We have 11 crystals that contain bromine and want one with an effective electron mass of 0.19 mₑ, within 0.01 mₑ. The effective electron mass is calculated for one candidate at a time, with r2SCAN using VASP.

Earlier calculations already give the band gap of each candidate, as listed in the table below.

| candidate | band gap (eV) |
|---|---|
| Cs2MgPbBr6 (P4/mmm) | 2.473 |
| Cs2Tl2Br3Cl3 (Fmm2) | 0.863 |
| CsPbBr2Cl (P4/mmm) | 2.096 |
| Cs2SnPbBrCl5 (I4mm) | 1.567 |
| Ag4BrCl3 (P-43m) | 1.565 |
| Cs2BrCl (Heusler) | 5.551 |
| Tl2SnBr6 (Fm-3m) | 1.534 |
| NaYBr2Cl2 (R3m) | 4.328 |
| Ca3BBr3N2 (R32) | 3.712 |
| CsCdBr3 (cubic perovskite) | 1.400 |
| RbBr (rock salt) | 4.888 |

Earlier results for crystals that contain bromine show that those with a larger band gap mostly have a larger effective electron mass, and this guides the choice of candidates.

The search starts with RbBr, which gives 0.39 mₑ. Too high. NaYBr2Cl2, with a smaller band gap of 4.328 eV, comes next. It yields 1.70 mₑ. With NaYBr2Cl2, the value moved away from the target rather than towards it. The band gap alone does not decide the outcome, so the search goes on. With the result above the target, the search moves to a smaller band gap and takes CsCdBr3 (1.400 eV), which gives 0.19 mₑ. This matches the target within the tolerance, so this crystal is the one we were looking for.